Search over strain along [010] under uniaxial stress for a set volume per atom in Al2GaN3 (Pm)

The aim is to find the strain along [010] under uniaxial stress at which the volume per atom of Al2GaN3 (Pm) reaches 10.98 Å³, to within 0.01 Å³. Calculations with PBE in VASP 6.6.1 are used for this. No settings other than -0.5, 0, +0.5 and +1 % are available for calculation.

Starting at 0 % gives 11.01 Å³.

So far the value is too high. It is known that stretching a crystal usually gives it more volume. Accordingly, -0.5 % is tried next and gives 10.98 Å³.

That is close enough to 10.98 Å³, and the search finishes here.